The aim here is to find the pressure at which MgSn5O6 (P4mm) has a change in volume per atom of -7.379 %, within 0.500 %, using PET-MAD-S 1.6+D3(BJ) calculations in UPET 0.3.1. No intermediate settings are available, as runs are limited to 2, 4, 6 and 8 GPa.

At 6 GPa, the initial run yields -15.571 %. Since the value is too low and one run gives no sense of direction, 8 GPa is tried next. The result is -17.738 %. That step was in the wrong direction. A run at 4 GPa instead returns -12.357 %. The last two runs, joined by a straight line, point to about 0.3 GPa. Running at the nearest available setting, 2 GPa, gives -7.246 %. This meets the target of -7.379 % within the tolerance, which concludes the search.